At which pressure does the volume per atom of WAsI (P-6m2) reach 19.93 Å³, within 0.08 Å³? Calculations with PBE+D3(BJ) in VASP answer this. Calculations can be done for 0, 1, 2 and 4 GPa and for no other setting.

We start at 4 GPa. The result is 19.77 Å³.

So far the result is too low. Since pressure lowers the volume per atom, the next run uses 2 GPa. The result is 20.17 Å³. The search ends without a match. Settings 2 GPa and 4 GPa are neighbours, and 19.93 Å³ falls between their results. Neither lies within the tolerance. Closest is 4 GPa, which gives 19.77 Å³. Interpolating between the two results gives about 3.2 GPa.